This part of the report searches for the pressure that gives Zn2GaAgO4 (P2/m) a density of 6.95 g/cm³, within 0.01 g/cm³, based on calculations with PBEsol in VASP. Only the settings 0, 2, 4 and 6 GPa were available for the runs.

Starting at 4 GPa, the calculation returns 7.04 g/cm³. It is known that pressure raises the density. As the current value was too high, this pointed towards 2 GPa, and that run returned 6.95 g/cm³. This is close enough to the target of 6.95 g/cm³, so the search ended after two runs.